**A target formation energy among crystals that contain sodium**

Among 10 crystals that contain sodium, I look for one with a formation energy of −0.88 eV/atom, allowing 0.09 eV/atom either way. Each candidate is calculated separately with PBEsol in VASP 6.6.1. I start from the volume per atom of each candidate, known from earlier calculations:

```
candidate      structure  volume per atom (Å³)
Na4SrSe2I2        P4/mmm                  34.9
Na2TeH2O              Pm                  17.7
NaScS2              R-3m                  19.7
NaLi2Bi          Heusler                  20.7
NaGaSe2             R-3m                  21.4
NaAs3               R-3m                  33.1
NaLiLa2Sn4O12         Pm                  12.8
KNa2AlF6           Fm-3m                  15.1
NaBeBi          P6_3/mmc                  24.2
NaZn4As3          P4/mmm                  20.2
```

Within crystals that contain sodium, the earlier data show that a larger volume per atom usually means a higher formation energy. This guides which crystal I look at next.

I start with NaAs3, whose formation energy comes out as 0.37 eV/atom.

Too high, so the next candidate should have a smaller volume per atom. I pick NaBeBi, with 24.2 Å³, which gives 0.00 eV/atom.

The result lies above the target. Next I take Na2TeH2O, with a smaller volume per atom of 17.7 Å³, and obtain −0.85 eV/atom.

This crystal meets the requirement, so no further candidates need to be checked.